Crystals that contain germanium: looking for a suitable effective electron mass

The question was which of 15 crystals that contain germanium has an effective electron mass of 0.34 mₑ, to within 0.04 mₑ. I calculated the effective electron mass for one candidate at a time with PBEsol in Quantum ESPRESSO. Earlier calculations already give us the minimum direct gap for every candidate, listed here:

<table>
<tr><th>candidate</th><th>minimum direct gap (eV)</th></tr>
<tr><td>GeO2 (P6_222)</td><td>3.29</td></tr>
<tr><td>Si2GeO6 (C222)</td><td>4.71</td></tr>
<tr><td>TiNiGe (half-Heusler)</td><td>1.38</td></tr>
<tr><td>La2MgGeO6 (R-3)</td><td>4.56</td></tr>
<tr><td>HfSiGe4N8 (R3m)</td><td>1.91</td></tr>
<tr><td>Hf2SiGeO8 (I-4)</td><td>4.71</td></tr>
<tr><td>ZnGeN2 (R-3m)</td><td>1.03</td></tr>
<tr><td>SiGeO4 (Fmmm)</td><td>4.05</td></tr>
<tr><td>TiGe3O8 (P-43m)</td><td>1.17</td></tr>
<tr><td>MgGeN2 (I-42d)</td><td>2.59</td></tr>
<tr><td>Mg4Hf2SiGeN8 (P1)</td><td>2.89</td></tr>
<tr><td>Ge5SnN8 (Pm)</td><td>1.58</td></tr>
<tr><td>ZrHfGe2O8 (Amm2)</td><td>1.10</td></tr>
<tr><td>Si3GeO8 (Pmmm)</td><td>3.91</td></tr>
<tr><td>HfGeO4 (Pmmn)</td><td>1.15</td></tr>
</table>

I chose candidates with one trend in mind: in earlier results for crystals that contain germanium, those with a larger minimum direct gap tend to have a larger effective electron mass.

Hf2SiGeO8 was calculated first and gave an effective electron mass of 1.21 mₑ. Being above the target, this pointed towards a smaller minimum direct gap, so I took MgGeN2 next, with a minimum direct gap of 2.59 eV, and got 0.23 mₑ. Going by a straight line through the last two results, the target should lie at a minimum direct gap near 2.83 eV. I chose Mg4Hf2SiGeN8 (2.89 eV), the closest of those not yet tried, and got 0.32 mₑ. This crystal fits the target, so no further candidates needed checking.